At which strain along [1-100] under uniaxial stress does WMo3Se8 (P-6m2) have a transverse strain of 0.18 %? A deviation of up to 0.02 % is accepted. The search uses PET-MAD-S 1.6+D3(BJ) calculations run in UPET. The set of accessible settings is limited to -1, -0.5, +0.5 and +1 %.

At +1 %, the first run gives −0.15 %. The current value is too low. It is known that a crystal that is stretched in one direction usually shrinks across it. The next setting is chosen on that basis. The run uses +0.5 %. It gives −0.07 %. The last two results define a straight line. It meets the target near −1.06 %. The next run is at −1 %, the nearest available setting, and gives 0.19 %. This value is within the tolerance around the target of 0.18 %. The search is complete after three runs.